Selection from crystals of space group Pmmn by density

To identify which of 9 crystals of space group Pmmn has a density of 8.9 g/cm³, within 0.1 g/cm³, candidates are calculated singly with PBEsol in the unnamed code. Each candidate is listed below with its mean atomic mass, which is already known.

```
candidate	mean atomic mass (u)
Cu3Sn	77.34
V2O5	25.98
Cu3Ge	65.82
CrN	33.00
AlCu3	54.41
NiSi	43.39
Ni3Sn	73.70
RuB2	40.90
Ta2O5	63.13
```

As a guide, earlier data on crystals of space group Pmmn show that the density is mostly higher for those whose mean atomic mass is higher.

Candidate 1 is Cu3Sn, and the result is 9.3 g/cm³. Since the value exceeds the target, a crystal with a lower mean atomic mass is chosen next. This is Ni3Sn, at 73.70 u, which gives 9.9 g/cm³. For Ni3Sn, the result departed from the target, in contrast to the expected trend. This shows that the mean atomic mass alone does not decide the result. The search continues. Since the value exceeds the target, a crystal with a lower mean atomic mass is chosen next. This is Ta2O5, at 63.13 u, which gives 7.6 g/cm³. The linear estimate from the last two results is a mean atomic mass of about 69.10 u. Cu3Ge, with 65.82 u, is the nearest remaining candidate. Its result is 8.9 g/cm³. The result agrees with the target of 8.9 g/cm³ within the tolerance. The search ends with this crystal.